The task: find, among 8 crystals that contain iridium, a crystal whose mean nearest-neighbour distance comes within 0.008 Å of 2.461 Å. VASP computes one candidate after the other with PBEsol.

For each candidate, the table lists the mean atomic mass, which is known beforehand.

```
candidate      structure  mean atomic mass (u)
IrRuSi2             P2_1                  87.4
PdIrSi2             Pmm2                  88.7
IrRuSe4           P2_1/c                 101.5
Pd2PtIrGe4            Pm                 111.3
Al12CuAgIr2         P3m1                  55.0
Al4Ni3Cu2Ir         P3m1                  60.3
YIr2         cubic Laves                 157.8
CuIr3              P-6m2                 160.1
```

The search draws on a trend in earlier results for crystals that contain iridium. Those with a higher mean atomic mass mostly show a larger mean nearest-neighbour distance. The search starts with CuIr3. Its mean nearest-neighbour distance is 2.649 Å. Too high. We turn to IrRuSe4, whose mean atomic mass is lower at 101.5 u, and obtain 2.453 Å. This crystal fits the target, and the search finishes after two runs.